The question here is which biaxial strain in the (111) plane gives Cu4ICl3 (P-43m) a density of 4.660 g/cm³, within 0.010 g/cm³. I calculated it with MACE-MPA-0 in MACE. The only settings available for runs are -3, -2, -1 and 0 %.

First run: -3 %, result 4.734 g/cm³. The result so far is too high. Since stretching a crystal usually lowers its density, I moved to -1 %, which gives 4.637 g/cm³. Between -3 % and -1 % lies the target, so -2 % is next: 4.686 g/cm³. The two neighbouring settings -2 % and -1 % enclose the target of 4.660 g/cm³, but both results miss it by more than the tolerance. The best I have is -1 %, which gives 4.637 g/cm³. By linear interpolation, the target would sit at about -1.5 %.